Which of 12 crystals of space group Pmn2_1 that contain germanium has a mean nearest-neighbour distance of 2.3466 Å, within 0.0070 Å? The mean nearest-neighbour distance is calculated for one candidate at a time, with r2SCAN in the unnamed code.

The mean atomic mass of each candidate is already known. It is listed below.

| candidate | mean atomic mass (u) |
|---|---|
| GeSn2C | 80.52 |
| Ni4SiGe | 55.91 |
| Si2GeC | 35.20 |
| Ni3RuSiGe | 62.98 |
| CoPtSiGe | 88.68 |
| GePb2C | 124.76 |
| Ge3Sn | 84.15 |
| SiGe3 | 61.49 |
| Ti2NiIrGe2 | 81.98 |
| NiAg2GeSe4 | 82.87 |
| CoNiGe2 | 65.72 |
| V2CoRuGe2 | 67.86 |

In crystals of space group Pmn2_1 that contain germanium, the mean atomic mass and the mean nearest-neighbour distance mostly rise together, as earlier results show. Those with a higher mean atomic mass thus tend to have a larger mean nearest-neighbour distance. This guided the search.

The first candidate is Si2GeC. Its mean nearest-neighbour distance is 2.0211 Å.

This lies below the target. A higher mean atomic mass is needed. CoPtSiGe has 88.68 u and gives 2.3467 Å.

This crystal is the one sought. The search needed two runs in total.